### A target band gap among crystals that contain germanium

Which of 13 crystals that contain germanium has a band gap of 2.13 eV, within 0.20 eV? To find out, we calculate the band gap with PBE0 in VASP, one candidate at a time. Keep in mind that a different method, PBEsol, was used to relax the crystal structures before these calculations were done. For each candidate we already know the mean atomic mass, as the following table shows.

```json
[
  {"candidate": "Si3Ge (R3m)", "mean atomic mass (u)": 39.2},
  {"candidate": "GeSnO4 (I4_1md)", "mean atomic mass (u)": 42.6},
  {"candidate": "Si3GeO8 (Pmm2)", "mean atomic mass (u)": 23.7},
  {"candidate": "Ti2Ni2SiGe (P-4m2)", "mean atomic mass (u)": 52.3},
  {"candidate": "Si2GeO6 (C2)", "mean atomic mass (u)": 25.0},
  {"candidate": "Sc2SiGeO7 (Cm)", "mean atomic mass (u)": 27.5},
  {"candidate": "Mg3SiGe2N6 (P31c)", "mean atomic mass (u)": 27.5},
  {"candidate": "Sr3GeSe4 (Pm-3m)", "mean atomic mass (u)": 81.4},
  {"candidate": "ZrTiGe2O6 (Pmm2)", "mean atomic mass (u)": 38.0},
  {"candidate": "Sc2SiGeO7 (C2/m)", "mean atomic mass (u)": 27.5},
  {"candidate": "Ti4PdPt3Ge4 (P-43m)", "mean atomic mass (u)": 97.8},
  {"candidate": "GeO2 (rutile)", "mean atomic mass (u)": 34.9},
  {"candidate": "ZrGe2SnO8 (P-1)", "mean atomic mass (u)": 40.3}
]
```

For crystals that contain germanium, earlier results show that the mean atomic mass and the band gap mostly move in opposite directions, so that a higher mean atomic mass goes with a smaller band gap. We used this trend to pick the next candidate. We begin the search with Sc2SiGeO7 (C2/m) and obtain a band gap of 7.27 eV. We need to bring the value down, so the next crystal should have a higher mean atomic mass. We pick Sr3GeSe4 (81.4 u) and get 2.25 eV. This is the crystal we were looking for, so the search ends here after two runs.